**Matching of a target longitudinal speed of sound within a set of crystals of three elements**

Which of 9 crystals of three elements has a longitudinal speed of sound of 5.787 km/s, to within 0.100 km/s, is determined by calculating one candidate after another with PBEsol in GPAW 26.7.0. For each candidate, the mean nearest-neighbour distance has been obtained in earlier calculations. These values are collected in the table below.

| candidate | structure | mean nearest-neighbour distance (Å) |
|---|---|---|
| NaAlGe | half-Heusler | 2.736 |
| Ta2WB6 | R-3m | 1.958 |
| MgZn2Se3 | P3m1 | 2.458 |
| WTeO6 | P4mm | 1.859 |
| K2BaS2 | P-3m1 | 3.075 |
| Si4Ge5Sn | I-4 | 2.427 |
| TaBeSi | P6_3/mmc | 2.301 |
| Y4Cd3Hg | Im-3m | 3.186 |
| NaLi2Sb | P6_3mc | 2.854 |

Candidates were chosen with reference to earlier results for crystals of three elements, which show that a larger mean nearest-neighbour distance mostly goes with a lower longitudinal speed of sound.

The first candidate is WTeO6, for which a longitudinal speed of sound of 7.635 km/s is obtained. Since the value is too high, the search moves to a larger mean nearest-neighbour distance. For MgZn2Se3, with 2.458 Å, 4.373 km/s is obtained. A straight line through the last two results places the target at a mean nearest-neighbour distance of about 2.198 Å. Of the remaining candidates, TaBeSi (2.301 Å) comes closest and gives 6.107 km/s. Based on a straight line through the last two values, the target lies at a mean nearest-neighbour distance of approximately 2.330 Å. The closest candidate not yet calculated is Si4Ge5Sn, at 2.427 Å, and its result is 5.720 km/s. As this value lies within the tolerance of the target, the search among the crystals was concluded with this candidate.